**Tuning the exciton binding energy of Sc2Ge2O7 (C2/m) by biaxial strain in the (100) plane**

Goal: an exciton binding energy of 0.68 eV for Sc2Ge2O7 (C2/m), within 0.01 eV, set by biaxial strain in the (100) plane. All runs are HSE06+BSE calculations in VASP. All structures had been relaxed with r2SCAN before these calculations. The answer must come from runs at -3, -1.5, 0, +1.5 and +3 %, since these are the only settings that can be computed.

The search begins at 0 %, with a result of 0.88 eV. The result exceeds the target. A second run at -1.5 %, to find the direction, gives 0.80 eV. A straight line through the last two runs reaches the target near -3.8 %. The nearest available setting, -3 %, gives 0.68 eV. This is close enough to 0.68 eV. The search is complete.